Here the goal is a maximum atomic spin moment of 3.23 μB, to within 0.20 μB, and the candidates are 8 crystals of space group P2/m. Using PBE+U in VASP, we calculate them one at a time.

Earlier calculations already give the volume per atom of each candidate, as listed below.

| candidate | volume per atom (Å³) |
|---|---|
| GdPdSi3 | 18.27 |
| Sr2Fe3O5 | 14.46 |
| EuGa2As2 | 24.81 |
| Ba4CrPb3O12 | 15.41 |
| Co11CuO16 | 9.71 |
| GdNiGe3 | 18.55 |
| Gd2CoNi2Si6 | 16.20 |
| Sr4CaMn5O15 | 11.53 |

Earlier results for crystals of space group P2/m offer a useful guide: those with a larger volume per atom mostly have a larger maximum atomic spin moment as well.

First up is GdPdSi3, and its maximum atomic spin moment is 6.91 μB. That is too high, so the next pick has a smaller volume per atom: Sr4CaMn5O15, at 11.53 Å³. It gives 3.20 μB. This crystal fits the target of 3.23 μB, and the search ends here.